At which biaxial strain in the (001) plane does the density of Ba2SrTi3O9 (Amm2) come to 5.55 g/cm³, within a tolerance of 0.02 g/cm³? This is established through calculations with MACE-MPA-0+D3(BJ) using MACE. For this purpose, computations are limited to the values -2.4, -1.2, 0, +1.2 and +2.4 %.

At 0 %, the first run produces a value of 5.65 g/cm³. The result so far is too high. The relation that stretching a crystal usually lowers its density determines the side on which the search continues, and the calculation at +1.2 % yields 5.55 g/cm³. With this result the target of 5.55 g/cm³ is met within the tolerance, and the search is complete.